Calculations with PET-OMat-S in UPET 0.3.1 are used to find the pressure at which the lattice parameter a of ReO3 (ReO3 type) comes to 3.738 Å, within 0.004 Å. Calculations can be run only at the settings 0, 5, 10 and 15 GPa, so the answer has to be taken from among these values.

The first run, at 0 GPa, gives 3.791 Å. Here the value is too high, and pressure usually shortens the lattice parameters. This points to 5 GPa as the next setting, which yields 3.765 Å. Following a straight line through the last two runs, the target lies near 10.2 GPa. The next run uses 10 GPa, the nearest setting, and gives 3.741 Å. This meets the target of 3.738 Å within the tolerance, and no further runs are needed.